# Search of crystals that contain ruthenium for a set value of density of states near the Fermi level

Which of 13 crystals that contain ruthenium has a density of states near the Fermi level of 0.229 states/eV per atom, within 0.040 states/eV per atom? To answer this, the density of states near the Fermi level is calculated for one candidate at a time with PBE in GPAW 26.7.0. The mean atomic mass of each candidate is already known and is listed below.

\begin{tabular}{lrr}
\hline
candidate & structure & mean atomic mass (u) \\
\hline
Ni2RuSi6 & Immm & 43.00 \\
PtRu5 & Pmmm & 116.74 \\
Ru3Sb & Cu3Au type & 106.24 \\
TiGaRu2 & P4/mmm & 79.93 \\
TaAlNiRu & P4mm & 91.92 \\
MgRuAs2 & R3m & 68.80 \\
TiRu2Mo & P4/mmm & 86.49 \\
CoNiRu & Imm2 & 72.90 \\
AlCoRuGe & P4mm & 64.90 \\
PtIr2RuSi4 & Pm & 99.12 \\
LaRu2SbO6 & R3 & 55.88 \\
NbRuN2 & P3m1 & 55.50 \\
NiCu3Ru2 & P-3m1 & 75.25 \\
\hline
\end{tabular}

For crystals that contain ruthenium, previous results indicate that the mean atomic mass and the density of states near the Fermi level tend to rise together, a higher mean atomic mass mostly accompanying a higher density of states near the Fermi level. The next candidate is chosen with this in mind. Beginning with TaAlNiRu, the result is 0.914 states/eV per atom. The result is above the target, which points to a crystal with a lower mean atomic mass. NbRuN2, whose mean atomic mass is 55.50 u, gives 0.401 states/eV per atom. A linear estimate from the last two results places the target at a mean atomic mass of about 43.29 u. The nearest remaining candidate is Ni2RuSi6, at 43.00 u, which yields 0.236 states/eV per atom. This is the crystal sought, as its value is close enough to 0.229 states/eV per atom.